Problem: find a crystal among 11 crystals that contain gallium with a mean nearest-neighbour distance of 1.782 Å, within 0.030 Å. Method: calculate the mean nearest-neighbour distance with PBE+D3 in CP2K, candidate by candidate. Each candidate's mean atomic mass is already available, as the table shows.

```
candidate          mean atomic mass (u)
GaIn2P3 (P3m1)                    65.38
GaIn2Sb3 (P3m1)                  110.77
LuAlGaInO6 (Cm)                   48.25
GaAgTe2 (Ama2)                   108.20
Ga3InN4 (Amm2)                    47.50
Ga2In2SbAs2P (C2)                 83.96
GaBPN (P3m1)                      31.38
GaIn3As3N (Pmm2)                  81.62
GaIn2As3 (P3m1)                   87.35
GaBAs2 (R3m)                      57.59
GaInP2 (P3m1)                     61.62
```

The choice is guided by earlier results for crystals that contain gallium, in which a higher mean atomic mass mostly comes with a larger mean nearest-neighbour distance.

For the first candidate, LuAlGaInO6, the calculation gives 1.943 Å. Since the value is too high, we choose GaBPN, whose mean atomic mass is lower, at 31.38 u. Its result is 1.781 Å. Its value matches the target of 1.782 Å within the tolerance, and the search stops after two runs.